## Locating a prescribed minimum direct gap among crystals of three elements

Task: among 11 crystals of three elements, find one with a minimum direct gap of 1.0 eV (tolerance 0.2 eV). Method: HSE06@PBE, in GPAW, one candidate per run. Structures: relaxed with r2SCAN before these calculations.

The table gives the known mean atomic mass of each candidate.

| candidate | mean atomic mass (u) |
|---|---|
| ZnBe2F6 (C222) | 22 |
| ZrGeO4 (R-3m) | 38 |
| Be4HgTe5 (I-4) | 87 |
| LiLuO2 (I4_1/amd) | 53 |
| Al5Ga3As8 (P1) | 59 |
| Rb2TeBr6 (Fm-3m) | 86 |
| LiNbO3 (R3c) | 30 |
| Mg4CBr4 (I4/mmm) | 48 |
| Ge3N2O3 (Cmc2_1) | 37 |
| Ga2TeS2 (I4_1md) | 66 |
| Cd5HgTe6 (Cm) | 127 |

Earlier results for crystals of three elements show that those with a higher mean atomic mass mostly have a smaller minimum direct gap. This guides the choice among the candidates.

For ZrGeO4, the first candidate, the minimum direct gap is 6.3 eV. Too high. Next candidate, higher in mean atomic mass: Cd5HgTe6 (127 u), with 1.1 eV. The result matches the target 1.0 eV, so this is the crystal looked for. The search stops after two runs.